In this exercise, we search 13 point defects in crystals that contain cobalt for one with a substitution energy of 1.0 eV, to within 0.1 eV. Each candidate is calculated separately with MACE-MPA-0 in MACE.

Earlier calculations give the change in volume per atom of each candidate, listed in the table below.

| candidate | crystal structure | defect | change in volume (%) |
|---|---|---|---|
| FeCo2Ge | Heusler | Ni-doped, cell of 32 atoms | 0.15 |
| Co3NiSi4 | R3 | Cu-doped, cell of 32 atoms | 0.52 |
| Ti3Co3SiGe2 | P-6 | As-doped, cell of 27 atoms | −0.30 |
| VCo4Ni3Si4 | Pm | Al-doped, cell of 24 atoms | 1.74 |
| CoSi2 | fluorite | Ni-doped, cell of 24 atoms | 0.29 |
| AlCo | CsCl type | Ni-doped, cell of 32 atoms | 0.27 |
| CoWP | Pnma | Mn-doped, cell of 24 atoms | −0.12 |
| V3Co2NiSi3 | P3m1 | Zn-doped, cell of 36 atoms | 0.86 |
| HfCo2 | cubic Laves | Ni-doped, cell of 24 atoms | 0.05 |
| MnCo2Sn | Heusler | Fe-doped, cell of 32 atoms | 0.07 |
| YGa5Co | P4/mmm | Mn-doped, cell of 28 atoms | 0.96 |
| YScCo4B4 | P4/mmm | Hf-doped, cell of 40 atoms | −2.65 |
| NbCoSb | half-Heusler | Ga-doped, cell of 24 atoms | −1.17 |

For point defects in crystals that contain cobalt, a larger change in volume per atom mostly goes with a higher substitution energy, according to earlier results. This helps us decide which candidate to try.

For Cu-doped Co3NiSi4, our first candidate, the calculation gives 1.5 eV. Since we are above the target, we move to a smaller change in volume per atom and try As-doped Ti3Co3SiGe2, with a change in volume per atom of −0.30 %. This gives −0.5 eV. The last two results, joined by a straight line, point to a change in volume per atom of about 0.32 %. Among those left, Ni-doped CoSi2 is closest at 0.29 %. It gives 0.1 eV. This is where the search stops without a match. Going by the results so far and the rule we used to pick candidates, the crystal we want should have a change in volume per atom between 0.29 % and 0.52 %. None of the untried candidates falls in that window. The closest we got was Cu-doped Co3NiSi4, with 1.5 eV.